Finding the biaxial strain in the (11-20) plane that gives LaLuO3 (P3m1) a chosen density

The question here is which biaxial strain in the (11-20) plane gives LaLuO3 (P3m1) a density of 8.34 g/cm³, to within 0.01 g/cm³. Calculations with r2SCAN, run in VASP 6.6.1, are used to answer it. We can perform runs at -1.6, -0.8, 0, +0.8 and +1.6 %, but at no other settings.

A first calculation at 0 % returns 8.23 g/cm³. Because stretching a crystal usually lowers its density, a result that is too low tells us which side to search next. The protocol takes -0.8 % and obtains 8.28 g/cm³. The last two runs, joined by a straight line, point to roughly -1.76 %. The closest setting that can be used is -1.6 %, and it yields 8.34 g/cm³. That is within the tolerance, and no further run is needed.

The table below lists all runs described above, in the order in which they were carried out.

| strain (%) | density (g/cm³) |
|---|---|
| 0 | 8.23 |
| -0.8 | 8.28 |
| -1.6 | 8.34 |